We wish to know the share of Ge replaced by Si at which the lattice parameter b of MgGeN2 (Pna2_1) comes to 6.5655 Å, give or take 0.0070 Å. Calculations with PET-MAD-S 1.6, carried out in UPET 0.3.1, will settle the question. Runs are available at 0, 25, 50, 75 and 100 % only, so the answer must be sought among these settings.

The first run, at 75 %, gives 6.4899 Å. This is too low, and a single run cannot tell us which way to go, so a second run is made at 50 %. It gives 6.5194 Å.

The straight line through the last pair of points crosses the target at about 11 %, so the next run is at 0 %, the nearest setting. It yields 6.5935 Å. A straight line through the last two runs reaches the target at about 19 %. The nearest available setting is 25 %, which gives 6.5607 Å. The value is now close enough to 6.5655 Å, and no further runs are needed.